## Screening crystals of space group I-4m2 for a target minimum direct gap

Which of 14 crystals of space group I-4m2 has a minimum direct gap of 2.76 eV, within 0.10 eV? The minimum direct gap is calculated for one candidate at a time, with r2SCAN in GPAW 26.7.0. Before these calculations, the structures had been relaxed with PBEsol.

The table below gives the mean atomic mass of each candidate, which is already known.

```
candidate  mean atomic mass (u)
CaLiGaP2                   35.7
Cd3Te2Se                  111.9
LaAlS3                     52.4
Ga2InAs3                   79.8
TaAlO4                     45.3
SrLiGaP2                   45.2
Ga2InSb3                  103.3
LaAlSe3                    80.6
Al2BN3                     17.8
Sc2AlN3                    26.5
Ga2InN3                    49.4
Cd3Te2S                   104.1
Al2GaP3                    36.1
Sc2GeS4                    41.5
```

Among crystals of space group I-4m2, a higher mean atomic mass mostly goes with a smaller minimum direct gap. This follows from earlier results and guides the search. For Ga2InSb3, the first candidate, the calculated minimum direct gap is 0.24 eV. This is under the target. Next is Sc2AlN3, with a lower mean atomic mass of 26.5 u. The result is 2.80 eV. This crystal meets the target. The search took two runs.